Goal: find, among 9 crystals of space group R3m, a crystal whose density of states near the Fermi level is within 0.04 states/eV per atom of 0.35 states/eV per atom. The density of states near the Fermi level of each candidate is calculated separately with PBEsol in CP2K 2026.2. All calculations used structures relaxed beforehand with LDA.

The mean atomic mass of each candidate is known in advance:

| candidate | mean atomic mass (u) |
|---|---|
| GaAgTeO | 80 |
| TaCuWMo3 | 119 |
| HfTi4CN4 | 44 |
| AgAuSeS | 104 |
| TaNi3CuW | 101 |
| TaCo3CuW | 101 |
| TaCuIr3W | 167 |
| TaCuRh3W | 123 |
| InBP2 | 47 |

The search draws on a trend seen earlier for crystals of space group R3m: a higher mean atomic mass mostly comes with a higher density of states near the Fermi level. For TaCo3CuW, the first candidate, the density of states near the Fermi level comes out at 1.28 states/eV per atom. That is too high, so a crystal with a lower mean atomic mass comes next: HfTi4CN4, with a mean atomic mass of 44 u. It gives 0.35 states/eV per atom. This value matches the target of 0.35 states/eV per atom within the tolerance, so the search ends with this crystal.